Finding the biaxial strain in the (001) plane that gives Zr2SiGeS2 (P-4m2) a chosen mean nearest-neighbour distance

For Zr2SiGeS2 (P-4m2), the mean nearest-neighbour distance depends on the biaxial strain in the (001) plane. We look for the setting that gives 2.6251 Å, within 0.0030 Å, using PBEsol in Quantum ESPRESSO 7.5. Only a fixed set of settings can be run: -1.6, -0.8, 0, +0.8 and +1.6 %.

We start at +1.6 %. The result is 2.6444 Å.

Here the result is too high. Since stretching a crystal usually moves its atoms apart, we can tell where to look rather than guess. The next run uses 0 %, and it yields 2.6101 Å.

From the last two points, a straight line predicts the target at roughly +0.70 %. At +0.8 %, the nearest available setting, we get 2.6271 Å.

That value is near enough to the target, so we stop after three runs.